For MgCu2O3 (P4mm), the volume per atom depends on the pressure. Using rev-vdW-DF2 in VASP, we search for the pressure that gives 11.242 Å³, within 0.200 Å³. Consider only 0, 3, 6 and 12 GPa, since runs at any other setting are not possible here.

A first calculation at 6 GPa gives 10.502 Å³. With the value too low, the next setting is chosen on the side indicated by the fact that pressure lowers the volume per atom. This is 3 GPa, and the result is 11.203 Å³. This meets the target of 11.242 Å³ within the tolerance. The search ends after two runs.